# Searching crystals with the fcc structure for a crystal with a given Young's modulus

Target: a Young's modulus of 49 GPa, within 7 GPa, among 10 crystals with the fcc structure. Each candidate is calculated with optB88-vdW in VASP 6.6.1, one after the other.

For each candidate, the volume per atom is already known from earlier calculations:

```
candidate  volume per atom (Å³)
Pt                       15.759
Rh                       14.046
Hf                       22.105
Au                       17.998
Ag                       17.602
Ni                       10.805
Zr                       22.917
Al                       16.641
Ti                       17.004
Cu                       11.918
```

In crystals with the fcc structure, the Young's modulus is mostly lower when the volume per atom is larger, as earlier results show. The search uses this trend to pick candidates. Calculation of Ti comes first and gives 97 GPa. With the value too high, Au follows, with a larger volume per atom of 17.998 Å³. It yields 49 GPa. The result is close enough to the target, and the search stops at this crystal.